**How the biaxial strain in the (001) plane can be chosen to give ZnAl2O4 (spinel) a required band gap**

Our question concerns ZnAl2O4 (spinel): for which biaxial strain in the (001) plane is its band gap equal to 5.93 eV, within a tolerance of 0.02 eV? We answer it by calculation, using GPAW with HSE06@PBE. The geometry of each crystal was fixed in advance by a relaxation with PBE. The calculations can be carried out only at the following settings: -3, -1.5, 0, +1.5 and +3 %.

To begin with, we try +1.5 %, and the result is 5.56 eV. Because the value is too low and one run gives no sense of direction, we make a second run, at 0 %. This gives 5.68 eV. A straight line through the last two results reaches the target at about -3.1 %. The nearest available setting is -3 %, which gives 5.92 eV. The value agrees with the target of 5.93 eV within the tolerance, which concludes the search after three runs.